There are 10 crystals of space group Pc. We need one with a band gap of 3.261 eV within 0.100 eV. Each candidate is run separately with PBEsol in GPAW 26.7.0. Structures were not relaxed in these runs. They had been relaxed earlier with r2SCAN. The mean atomic mass of each candidate is already known:

| candidate | mean atomic mass (u) |
|---|---|
| ZrWO4 | 56.51 |
| Sc3InO6 | 34.57 |
| ScIn3O6 | 48.54 |
| TiWO4 | 49.28 |
| Nb2AsP | 72.93 |
| ZrHfO4 | 55.62 |
| WMoO6 | 46.97 |
| SnSiO4 | 35.13 |
| HfWO4 | 71.05 |
| SiGeO4 | 27.45 |

Guide for the choice: among crystals of space group Pc, a higher mean atomic mass has mostly come with a smaller band gap in earlier results.

We start with ScIn3O6. Result: 1.848 eV. Too low. We choose SnSiO4, with a lower mean atomic mass of 35.13 u. It gives 3.257 eV. This crystal fits the target 3.261 eV. The search ends here, after two runs.